The task is to find the number of layers at which SnSeS (P3m1) has a minimum direct gap of 1.41 eV. A result within 0.02 eV counts. We use PBEsol+D3 in SIESTA. A note on structures. These were relaxed with PBE+D3(BJ) before the calculations here. The available settings are 1, 2, 3 and 4 layers. No values in between can be computed here.

Our starting point is 2 layers. There the value is 1.22 eV. Too low. We need a second point to see which way the value moves. At 1 layer it is 1.40 eV. This is within the tolerance, and the search ends. In total we made two runs.